Search over biaxial strain in the (001) plane for a chosen density of Sc5AlN6 (C2/m)

Calculations with PBE in Quantum ESPRESSO 7.5 were used to find at which biaxial strain in the (001) plane the density of Sc5AlN6 (C2/m) came to 4.08 g/cm³, within 0.01 g/cm³. Only the settings 0, +1, +2 and +3 % were open to calculation.

The search began at 0 %, where the calculation gave 4.21 g/cm³. It was known that stretching a crystal usually lowers its density. As the value was too high, +1 % was chosen next, and it gave 4.15 g/cm³. A straight line through the last two runs reached the target at about +2.2 %. The nearest available setting, +2 %, gave 4.08 g/cm³. The result lay within the tolerance around the target of 4.08 g/cm³, so no further run was made.

Each of the runs described above appears in the table below, in the order in which it was made.

| strain (%) | density (g/cm³) |
|---|---|
| 0 | 4.21 |
| 1 | 4.15 |
| 2 | 4.08 |